Calculations with r2SCAN, performed in VASP 6.6.1, are used to locate the pressure at which ZrTiSi2 (Pmmm) has a lattice parameter b of 3.8412 Å, within 0.0030 Å. Calculations are available only at the following settings: 0, 4, 8, 12 and 16 GPa.

The search begins at 0 GPa, where the result is 3.8781 Å. It is well established that pressure usually shortens the lattice parameters. As the current result was too high, the setting 8 GPa was the sensible next choice, and it returned 3.8424 Å. The value is acceptably close to 3.8412 Å, and no further runs are required.